Ti2WSnS8 (C2/m): finding the right strain along [001] under uniaxial stress for a target density

So for Ti2WSnS8 (C2/m), we're looking for the strain along [001] under uniaxial stress where the density comes out at 4.203 g/cm³, within 0.005 g/cm³. The runs are PBE, done in VASP 6.6.1. The choices are -2, -1, 0, +1 and +2 %. Those are the only settings we can run.

First run: 0 %. Result: 4.231 g/cm³.

The last value was too high. We know stretching a crystal usually lowers its density. That tells us the side to search. +1 % is next, and it gives 4.206 g/cm³. That does it. The value at +1 % is 4.206 g/cm³, within range of 4.203 g/cm³.